Using LAK in VASP, the band gap is calculated for one candidate after another, in order to find which of 13 crystals of space group R32 reaches 1.83 eV within 0.20 eV. The structures entering these calculations were taken from an earlier relaxation with r2SCAN. The table below lists the mean atomic mass of each candidate, which is already known.

```
candidate  mean atomic mass (u)
Nb3Ga2W3                  121.2
Sc2TiPbO6                  44.1
GaInO3                     46.5
AlGaO3                     28.9
LaYGa2O6                   46.3
SrAl2SnO6                  35.6
Al2SnPbO6                  47.6
HgPbO3                     91.2
Cu5Sn                      72.7
ZrNb5N6                    53.3
TaNbAg2O6                  58.6
Mo3AsP2                    70.8
Au5Sn                     183.9
```

The choice is guided by earlier results for crystals of space group R32: where the mean atomic mass is higher, the band gap mostly takes a smaller value.

Starting with Nb3Ga2W3, the calculated band gap is 0.00 eV.

The value is too low. Taking Cu5Sn next, whose mean atomic mass is 72.7 u and thus lower, gives 0.00 eV.

As the value falls short of the target, the next candidate should have a lower mean atomic mass. This is AlGaO3, at 28.9 u, which gives 5.24 eV.

The last two results suggest, by a linear estimate, a mean atomic mass of about 57.4 u. TaNbAg2O6 is closest among those left, at 58.6 u. It yields 2.01 eV.

The search is thus complete: this crystal meets the requirement within the tolerance.